## Determination of the strain along [0001] under uniaxial stress at which AlInSbN (P3m1) attains a specified transverse strain

Which strain along [0001] under uniaxial stress gives AlInSbN (P3m1) a transverse strain of 0.287 %, to a tolerance of 0.050 %? Runs with r2SCAN+SOC in the unnamed code settle the question. The available runs are limited to the settings -2, -1, +1 and +2 %.

The search begins at +1 %, which gives -0.258 %. Given that a crystal that is stretched in one direction usually shrinks across it, a value that is too low points towards -1 %. The run at that setting gives 0.273 %. The result meets the target within the tolerance, and the search stops here, after two runs.